Calculations with PBE in GPAW 26.7.0 are made one candidate at a time, to find which of 17 crystals that contain tin has a density of states near the Fermi level of 0.77 states/eV per atom, within 0.03 states/eV per atom.

Each candidate's mean nearest-neighbour distance has been calculated before, and the values are listed below.

| candidate | mean nearest-neighbour distance (Å) |
|---|---|
| FeCu2SnSe4 (I-42m) | 2.455 |
| LaSn2Pb (P4/mmm) | 3.440 |
| Sn7C (P-43m) | 2.523 |
| GeSn2C (R3m) | 2.344 |
| LaFe3Sn2 (P6/mmm) | 2.771 |
| CoAg2Sn (Heusler) | 2.846 |
| TiSnAs2Te2 (Imm2) | 2.816 |
| NbFeSn2O6 (P4/mmm) | 2.115 |
| MoSnO4F2 (Pmmm) | 1.912 |
| CoNi2Sn6 (I4/mmm) | 2.697 |
| Cu6AuSn (P4/mmm) | 2.697 |
| TiMoSnTe6 (Cm) | 2.784 |
| SiGe2Sn (P-4m2) | 2.517 |
| Ti4Cr2AlSn (R-3m) | 2.670 |
| MnNiRhSn (F-43m) | 2.684 |
| Si3Sn4C (Pmm2) | 2.439 |
| AuPtSn8 (C222) | 2.839 |

Earlier results for crystals that contain tin show that those with a larger mean nearest-neighbour distance mostly have a higher density of states near the Fermi level as well, which helps guide the choice.

A calculation for GeSn2C opens the search and yields 0.19 states/eV per atom. Below the target, then. Next in line is CoAg2Sn, chosen for its larger mean nearest-neighbour distance of 2.846 Å, and it gives 0.80 states/eV per atom. Done: CoAg2Sn gives 0.80 states/eV per atom, which meets the target after two runs.